Matching a set mean nearest-neighbour distance for AlGaInAs3 (P3m1) by varying the biaxial strain in the (0001) plane

Runs with PBE in VASP are used to determine the biaxial strain in the (0001) plane at which AlGaInAs3 (P3m1) has a mean nearest-neighbour distance of 2.47 Å, within 0.01 Å. The settings open to calculation are limited to -4.5, -3, -1.5 and 0 %.

The search begins at -1.5 %, which gives 2.51 Å. At this stage the result is too high. It is known that stretching a crystal usually moves its atoms apart, so the search moved to -3 %, which gave 2.49 Å. The last two runs, joined by a straight line, reach the target at approximately -4.5 %. The next run is therefore at -4.5 %, which gives 2.47 Å. This meets the target within the tolerance, so the search is complete after three runs.